Using the unnamed code with r2SCAN, we change the share of Ga replaced by Cd for Al2Ga4AsP5 (Pmm2) until its lattice parameter c lies within 0.03 Å of 17.08 Å. You can run the calculation at 0, 6.25, 12.5 and 25 %, but at no other setting.

A first calculation at 6.25 % yields 16.58 Å.

The value falls short of the target. To find the direction, a second run is made at 25 %. It gives 17.09 Å.

At 25 % the result, 17.09 Å, is close enough to 17.08 Å. The search took two runs.